**Search over pressure for a wanted maximum atomic spin moment of BaMnSb2 (I4/mmm)**

It was to be found at which pressure the maximum atomic spin moment of BaMnSb2 (I4/mmm) comes to 3.57 μB, within 0.01 μB. For this, calculations were run with PBEsol in Quantum ESPRESSO 7.5. Runs can only be carried out at the following settings: 0, 1, 2, 3 and 4 GPa.

A value of 3.65 μB was obtained from the first run, at 0 GPa. Since the first run already used an extreme setting and its value came out too high, the search could only continue in one direction. The next run was made at 1 GPa, which gave 3.61 μB.

A straight line through the last two results gives about 2.0 GPa for the target. The nearest available setting is 2 GPa, which gave 3.57 μB. The target of 3.57 μB is met within the tolerance, so no further runs were needed.

For reference, the runs are collected in the table below, in order of execution.

| pressure (GPa) | max. spin moment of an atom (μB) |
|---|---|
| 0 | 3.65 |
| 1 | 3.61 |
| 2 | 3.57 |